Our target is a minimum direct gap of 0.823 eV for Pt3TeSe4S (single layer), within 0.008 eV, and the setting to vary is the strain along a shortest lattice vector under uniaxial stress. Each run is a GFN1-xTB calculation in tblite 0.8.0. The calculations can only be run at a fixed set of settings, however: -0.8, 0, +0.8 and +1.6 %.

At +1.6 %, the starting point, the result is 0.984 eV.

The search began at an extreme setting, and the result came out too high. That leaves settings on one side only. Trying +0.8 % next gives 0.935 eV.

A linear estimate from the last two runs points to roughly -1.03 %, so the next run is at -0.8 %, the nearest available, giving 0.822 eV.

This falls within the tolerance of the target, and the search ends after three runs.